## Finding the biaxial strain in the (001) plane that gives Ba2TiSnO6 (P4/mmm) a chosen band gap

The biaxial strain in the (001) plane is varied until the band gap of Ba2TiSnO6 (P4/mmm), calculated with HSE06 in VASP, lies within 0.02 eV of 3.74 eV. Before these calculations, all structures had been relaxed with PBE. The choice is limited to -1.5, -0.75, 0, +0.75 and +1.5 %, since runs are possible only there.

The first result, at +0.75 %, is 3.38 eV. The value is too low. With one run the direction is unknown, so a second is made at 0 %, giving 3.49 eV. The last two runs, joined by a straight line, point to about -1.70 %. At -1.5 %, the nearest available setting, the value is 3.74 eV. That is close enough to 3.74 eV. The search needed three runs in all.